## Search over biaxial strain in the (0001) plane for a target density in LiFePO4 (R-3)

At what biaxial strain in the (0001) plane does the density of LiFePO4 (R-3) come to 3.00 g/cm³, within 0.01 g/cm³? To answer this, we carried out PBE calculations with VASP. Runs could be performed only at 0, +1.5, +3 and +4.5 %.

At 0 %, the first calculation yields 3.19 g/cm³.

At this point the value is too high. It is known that stretching a crystal usually lowers its density. Following this, we chose +1.5 %, which gives 3.13 g/cm³.

Fitting a straight line to the last two points gives an estimate of about +4.7 %. The next run is at the nearest available setting, +4.5 %, and gives 3.00 g/cm³.

That result lies within the tolerance, so the search stops after three runs.

The table below lists all runs described above, in the order in which they were carried out.

```
strain (%),density (g/cm³)
0,3.19
1.5,3.13
4.5,3.00
```